At which share of Al replaced by Ga does the Young's modulus of Al2AsP (Pmn2_1) come to 116.32 GPa, within 0.50 GPa? We answer this with calculations using PBEsol in the unnamed plane-wave code. The setup permits runs at 0, 25, 50, 75 and 100 %. No intermediate or further settings enter the calculation.

Starting at 50 %, we find 113.17 GPa. Too low. A single run gives no direction, so we add a run at 0 %, which yields 108.34 GPa. The last two runs define a line that meets the target at roughly 83 %. We take the nearest setting, 75 %, and get 115.98 GPa. The result meets the target of 116.32 GPa within the tolerance, so the search stops here.